## Screening films with (10-11) faces by surface energy

Among 10 films with (10-11) faces, we look for one with a surface energy of 3.144 J/m², within 0.030 J/m². We calculate candidates one by one with PET-MAD-S 1.6 in UPET.

The next table collects the mean nearest-neighbour distance for each candidate, as found in earlier calculations.

| candidate | crystal structure | film | mean nearest-neighbour distance (Å) |
|---|---|---|---|
| Ag(10-11) | R-3m | 12.3 Å | 2.871 |
| AlAg(10-11) | R-3m | 5.1 Å | 2.643 |
| SrAg4As2(10-11) | R-3m | 11.8 Å | 2.681 |
| MgAl2(10-11) | P-3m1 | 5.1 Å | 2.748 |
| In2S3(10-11) | R-3c | 5.5 Å | 2.455 |
| BaSr4(10-11) | R-3m | 10.9 Å | 4.222 |
| ThCu2(10-11) | P6/mmm | 10.1 Å | 2.613 |
| BaCd2Sb2(10-11) | P-3m1 | 3.7 Å | 2.949 |
| Ta2N(10-11) | P-31m | 10.0 Å | 2.092 |
| RhPb(10-11) | P6/mmm | 4.3 Å | 2.684 |

Earlier results for films with (10-11) faces show that those with a larger mean nearest-neighbour distance mostly have a lower surface energy. We use this to guide the choice. The first candidate is RhPb(10-11). It gives 1.048 J/m². The value is too low. Next comes Ta2N(10-11), whose mean nearest-neighbour distance of 2.092 Å is smaller, and it gives 3.150 J/m². The result lies within the tolerance of the target, which makes this the crystal we seek.